To find the pressure at which SnSb (P6/mmm) has a lattice parameter a of 3.152 Å, within 0.004 Å, a series of r2SCAN calculations was run in GPAW 26.7.0. Runs can be performed at 0, 1.5, 3 and 6 GPa, and at no settings in between.

The first run, at 0 GPa, gives 3.243 Å. At this point the result is too high. It is known that pressure usually shortens the lattice parameters. This points the search toward 3 GPa, where the value is 3.194 Å.

From the last two runs, a linear estimate puts the target at about 5.6 GPa. The closest setting available is 6 GPa, and there the result is 3.154 Å. This meets the target of 3.152 Å within the tolerance, so the search stops after three runs.